Crystals of three elements with a given minimum direct gap

Which of 15 crystals of three elements has a minimum direct gap of 0.626 eV, within 0.100 eV? The minimum direct gap is calculated for one candidate at a time with r2SCAN+rVV10 in VASP. Structural relaxation preceded the calculations and was done with r2SCAN. For each candidate the mean atomic mass is known beforehand:

| candidate | structure | mean atomic mass (u) |
|---|---|---|
| SiBi12O20 | I23 | 87 |
| Ba2NF | P-3m1 | 77 |
| Cd3Te2S | Cm | 104 |
| ZnBeS2 | Pmc2_1 | 35 |
| SrZrO3 | I4/mcm | 45 |
| Hf3TiO8 | Pmmm | 59 |
| HfSn3O8 | I-42m | 55 |
| Mg4PBr5 | P-62m | 53 |
| HfSnO4 | P2_1/c | 60 |
| Rb2GeF6 | Fm-3m | 40 |
| Pb4SeS3 | C2/m | 125 |
| Cs2PbCl6 | Fm-3m | 76 |
| Mg2ZnO3 | P-6m2 | 27 |
| CdSnO3 | R32 | 56 |
| CaMoO4 | I4_1/a | 33 |

Among crystals of three elements, a higher mean atomic mass has mostly gone with a smaller minimum direct gap in earlier results. The choice of candidates follows this rule.

The first calculation, of CaMoO4, yields 3.768 eV. To lower the result, SiBi12O20, with a higher mean atomic mass of 87 u, is calculated next: 3.131 eV. Too high, so the search turns to a higher mean atomic mass, choosing Pb4SeS3 (125 u), which gives 0.655 eV. It is thus the crystal sought, found after three runs.